Which of 13 crystals of four elements has a minimum direct gap of 3.62 eV, within 0.10 eV? The minimum direct gap is calculated with MS2 in VASP for one candidate at a time. Before these calculations, the structures were relaxed with another method, PBE. The table below lists the mean atomic mass, already known, for each candidate.

| candidate | mean atomic mass (u) |
|---|---|
| Sc2AlBiO6 (R3) | 42.19 |
| Sr2HfTiO6 (Amm2) | 49.76 |
| LaYSi2O7 (C2) | 36.00 |
| Li2TaNbO6 (R-3) | 38.37 |
| Mg2Pb4SeS5 (P3m1) | 93.06 |
| HfGaN2F (P-6m2) | 59.05 |
| Zr2SiSnO8 (I-4m2) | 38.10 |
| TiSnPb2O6 (Amm2) | 67.70 |
| Sr2ZrTiO6 (P4mm) | 41.03 |
| YScSi2O7 (C2) | 27.46 |
| YSc2InN4 (Pmm2) | 43.71 |
| KHf2BiO6 (Amm2) | 70.11 |
| Sr2ZrTiO6 (Pmm2) | 41.03 |

For crystals of four elements, earlier results indicate that the minimum direct gap is mostly smaller where the mean atomic mass is higher. The search uses this as a guide.

1. For TiSnPb2O6, the first candidate, the result is 2.15 eV.
2. Since the result is too low, the next candidate has a lower mean atomic mass. This is YSc2InN4, at 43.71 u, and it gives 1.05 eV.
3. Here the rule of thumb fails: YSc2InN4 moved the result away from the target, and the mean atomic mass is clearly not all that counts. The search proceeds. With the result below the target, YScSi2O7 is chosen for its lower mean atomic mass of 27.46 u. It gives 5.23 eV.
4. Taking a straight line through the last two results, a mean atomic mass of about 33.72 u should meet the target. This makes LaYSi2O7, at 36.00 u, the next choice, and it gives 5.06 eV.
5. That is too high, so a crystal with a higher mean atomic mass comes next: Sc2AlBiO6, whose mean atomic mass is 42.19 u. It gives 2.66 eV.
6. Next, because the value is too low, comes Zr2SiSnO8, whose mean atomic mass of 38.10 u is lower. Its result is 3.62 eV.

The crystal thus meets the target within the tolerance, and the search ended.